The task is to find, among 15 crystals that contain sulfur, a crystal with a Young's modulus of 77.52 GPa, within 1.00 GPa. Candidates are calculated one at a time with r2SCAN+D3(BJ) in GPAW. Earlier calculations give the following values of formation energy for the candidates.

```json
[
  {"candidate": "TiS2", "structure": "CdI2 type", "formation energy (eV/atom)": -1.5923},
  {"candidate": "HfPtS4", "structure": "P3m1", "formation energy (eV/atom)": -1.1978},
  {"candidate": "Ga4TeSe2S", "structure": "Cm", "formation energy (eV/atom)": -0.6304},
  {"candidate": "Si3GeS8", "structure": "I-42m", "formation energy (eV/atom)": -0.6896},
  {"candidate": "Zr2PtS6", "structure": "P-31m", "formation energy (eV/atom)": -1.3397},
  {"candidate": "GaS", "structure": "R3m", "formation energy (eV/atom)": -0.8363},
  {"candidate": "SnSeS", "structure": "P3m1", "formation energy (eV/atom)": -0.5120},
  {"candidate": "Ga4Te3S", "structure": "Cm", "formation energy (eV/atom)": -0.4927},
  {"candidate": "HfTiS4", "structure": "P3m1", "formation energy (eV/atom)": -1.7171},
  {"candidate": "In4Se3S", "structure": "P3m1", "formation energy (eV/atom)": -0.6893},
  {"candidate": "In2SeS", "structure": "Cm", "formation energy (eV/atom)": -0.7015},
  {"candidate": "SiGe3S8", "structure": "I-42m", "formation energy (eV/atom)": -0.5347},
  {"candidate": "HfSnS4", "structure": "P3m1", "formation energy (eV/atom)": -1.2525},
  {"candidate": "GaInS2", "structure": "P-6m2", "formation energy (eV/atom)": -0.7754},
  {"candidate": "Ga4Se3S", "structure": "Cm", "formation energy (eV/atom)": -0.7198}
]
```

The choice of candidates follows a trend seen in earlier results for crystals that contain sulfur, where a higher formation energy mostly goes with a lower Young's modulus.

1. The search starts with SiGe3S8, which gives 49.74 GPa.
2. The result is too low. The next candidate, TiS2, has a lower formation energy (-1.5923 eV/atom) and gives 77.29 GPa.

This lies inside the tolerance, which identifies this crystal as the one sought.